The question addressed is at which biaxial strain in the (0001) plane the in-plane stress of MoTeSe (P6_3mc) comes to 2.6 GPa, within 0.3 GPa. It is answered with PBE+D3(BJ) calculations in VASP. The available settings are limited to -1.6, -0.8, +0.8 and +1.6 %.

A first run is made at +0.8 % and gives 1.4 GPa.

Because more stretching needs more tensile stress, and the value so far is too low, the search was moved to +1.6 %. A value of 2.8 GPa was found.

With this, 2.6 GPa is reached within the tolerance, and no further setting is tried.

For exactly 2.6 GPa, interpolation between the runs indicates a setting of about +1.486 %.